# Which of the crystals that contain titanium has the volume per atom we want

Goal: find, among 12 crystals that contain titanium, a crystal with a volume per atom of 12.8 Å³, within 0.3 Å³. We run PET-MAD-S 1.6 in UPET 0.3.1 on one candidate at a time.

The table below gives the mean atomic mass for all candidates, known in advance.

```
candidate      structure  mean atomic mass (u)
YTi2AlN4           P-42m                  33.5
ZrTiSi3Ge           C222                  49.3
Ti2Ta2NbVSi12         C2                  52.1
TiW2SnS8            C2/m                  65.9
HfTiSi2             Cmmm                  70.6
La2TiMoN4          P-6m2                  59.7
Hf2TiMoSi4          Pmmm                  76.6
TiNb               P-3m1                  70.4
TiSi4C5             Imm2                  22.0
Ti2TaAl12Mo       P4/mmm                  43.5
Ti2Si3Ge          C222_1                  42.1
TiTaNbN3            C2/m                  60.6
```

Here's a helpful pattern: among crystals that contain titanium, the mean atomic mass and the volume per atom tend to rise together. A higher mean atomic mass mostly means a larger volume per atom.

1. First up is TiSi4C5: 10.9 Å³.
2. This is too low. A crystal with a higher mean atomic mass is next. This is YTi2AlN4, with a mean atomic mass of 33.5 u. It gives 12.9 Å³.

That's within the tolerance of the target, so we have found our crystal.